We want the biaxial strain in the (001) plane at which the minimum direct gap of MgZnF4 (P-42_1m) comes to 5.017 eV, give or take 0.007 eV. Calculations with PBE in GPAW should tell us. For this study, runs are limited to -1, 0, +1 and +2 %, with nothing in between.

The first run, at 0 %, gives 4.998 eV. That is too low, and one run does not show which way to move, so the second run goes at +1 %. It gives 4.941 eV. The last step went the wrong way, so the next run is on the other side, at -1 %. It gives 5.016 eV. That result is within the tolerance, which wraps up the search after three runs.